The task is to find, among 10 crystals of three elements, a crystal whose transverse speed of sound is 3.77 km/s, allowing a deviation of 0.07 km/s. We calculate the candidates one after another with MACE-MPA-0 in MACE. The table below lists the mean nearest-neighbour distance of each candidate, as known from earlier calculations.

```
candidate     structure  mean nearest-neighbour distance (Å)
Hf2SeS3            Imm2                               2.5714
YNiBi      half-Heusler                               2.8158
YGaO3          P6_3/mmc                               2.0049
GaInAs2           P-4m2                               2.5774
MgCdS2            P-3m1                               2.6715
AlAg6Sn            Pmm2                               2.8940
MnCo2Si         Heusler                               2.4274
Pd2SiGe          Pmc2_1                               2.4825
Al3InO6             R32                               1.9070
Si8Ge3C5          I-4m2                               2.0132
```

Earlier results for crystals of three elements show that those with a larger mean nearest-neighbour distance mostly have a lower transverse speed of sound. We use this trend to guide our choice. To begin with, we calculate AlAg6Sn and find a transverse speed of sound of 1.51 km/s. This is too low, so we next choose a crystal with a smaller mean nearest-neighbour distance: Si8Ge3C5, whose mean nearest-neighbour distance is 2.0132 Å. It gives 3.77 km/s. Its value matches the target of 3.77 km/s within the tolerance, so this crystal is the one we sought.